**Matching a target mean nearest-neighbour distance within a set of crystals of four elements**

Which of 14 crystals of four elements has a mean nearest-neighbour distance of 2.247 Å, to within 0.020 Å? To answer this, candidates are calculated one after another with optB88-vdW in CP2K.

The following table gives the known mean atomic mass for every candidate.

```
candidate          mean atomic mass (u)
Ge2BiSb3Te8 (R3m)                   124
CoIrRuW (Pmmm)                      134
Al6GaAs6P (R3m)                      51
In6Sb3AsP2 (P31m)                    99
TaNbCN (Cm)                          75
CuBiSeCl2 (Cmcm)                     84
Zr2BrN2Cl (Pmm2)                     54
Ca2TaBiO6 (I4/m)                     57
TaNbCN (P-6m2)                       75
Ga5BAs2N4 (P3m1)                     47
ZrHfMo2Si4 (Pmm2)                    72
Sr2TaBiO6 (R-3)                      66
PtSn2Se3S3 (Cm)                      85
Ti2Ta3NbC6 (C2)                      67
```

The choice of candidates is guided by earlier results for crystals of four elements, in which a higher mean atomic mass mostly accompanies a larger mean nearest-neighbour distance.

The first candidate is Sr2TaBiO6, with a calculated mean nearest-neighbour distance of 2.132 Å. The value is below the target. A higher mean atomic mass is therefore sought, and TaNbCN (Cm) (75 u) is calculated next, giving 2.236 Å. This result matches the target within the tolerance, so the crystal is the one being looked for. The search required two runs.